# Tuning the mean nearest-neighbour distance of Si9Ge (R3m) by biaxial strain in the (0001) plane

The question here is at which biaxial strain in the (0001) plane the mean nearest-neighbour distance of Si9Ge (R3m) comes within 0.0010 Å of 2.3298 Å. I answered it with Tersoff calculations in LAMMPS. My runs can be set up at -2.25, -1.5, -0.75 and 0 % and nowhere else.

My first run was at -0.75 %, and the result is 2.3489 Å. So far the value is too high. Since stretching a crystal usually moves its atoms apart, I moved to -1.5 %, which gives 2.3395 Å.

A straight line through the two latest runs points to about -2.27 %. The nearest available setting is -2.25 %, where I obtained 2.3305 Å. That result lies close enough to the target of 2.3298 Å, and the search stops after three runs.

The following table repeats each run described above, in the sequence in which it was made.

```
strain (%)  mean nearest-neighbour distance (Å)
-0.75                                    2.3489
-1.5                                     2.3395
-2.25                                    2.3305
```